The task is to find, among 11 crystals that contain sulfur, a crystal whose formation energy is −0.6643 eV/atom, allowing a deviation of 0.0600 eV/atom. We calculate the candidates one after another with SevenNet-l3i5 in SevenNet 0.13.0.

The table below lists the volume per atom of each candidate, as known from earlier calculations.

```json
[
  {"candidate": "Tl3AsS3", "structure": "R3m", "volume per atom (Å³)": 29.18},
  {"candidate": "Ca4Zr4S11O", "structure": "P1", "volume per atom (Å³)": 21.84},
  {"candidate": "ZnCd5Se5S", "structure": "Pm", "volume per atom (Å³)": 28.14},
  {"candidate": "Pb3TeSeS", "structure": "P3m1", "volume per atom (Å³)": 30.74},
  {"candidate": "Li2TaNbS6", "structure": "R-3", "volume per atom (Å³)": 19.08},
  {"candidate": "Sr2Li2SeSF2", "structure": "P4mm", "volume per atom (Å³)": 18.71},
  {"candidate": "La2TiNiS6", "structure": "Fm-3m", "volume per atom (Å³)": 20.31},
  {"candidate": "NbSF2", "structure": "P4/mmm", "volume per atom (Å³)": 20.39},
  {"candidate": "MgCd2Se2S", "structure": "I-4m2", "volume per atom (Å³)": 27.71},
  {"candidate": "Na4SeS", "structure": "P4/mmm", "volume per atom (Å³)": 25.24},
  {"candidate": "AlWS4", "structure": "Cmmm", "volume per atom (Å³)": 19.36}
]
```

Within crystals that contain sulfur, earlier results show that the formation energy is mostly higher when the volume per atom is larger. This observation guides the choice that follows. We begin with Pb3TeSeS. Its formation energy comes out as −0.5007 eV/atom. This is too high, so we next choose a crystal with a smaller volume per atom: Tl3AsS3, whose volume per atom is 29.18 Å³. It gives −0.3232 eV/atom. Here the rule of thumb fails: the result for Tl3AsS3 is further from the target. The volume per atom is a useful guide, but not a complete one. We are above the target, so we look for a smaller volume per atom. The choice falls on MgCd2Se2S, with 27.71 Å³, which gives −0.8331 eV/atom. Assuming a straight line through the two most recent points, the target should correspond to a volume per atom of about 28.20 Å³. We therefore calculate ZnCd5Se5S, whose volume per atom of 28.14 Å³ is closest, and obtain −0.6329 eV/atom. This crystal therefore meets the target of −0.6643 eV/atom, and the search is complete. It took four runs.